We search for the share of S replaced by Se that brings the lattice parameter a of LiGaS2 (I-42d) to 5.56 Å ± 0.01 Å. All runs use PBEsol in VASP. The available settings are 0, 25, 50, 75 and 100 %. No other settings can be run.

The first run, at 50 %, gives 5.70 Å. This is too high. One run does not show which way to go, so a second run is made at 0 %. It gives 5.55 Å. The result meets the target of 5.56 Å within the tolerance. The search ends after two runs. The exact target of 5.56 Å lies at about 3.3 %, by interpolation between runs.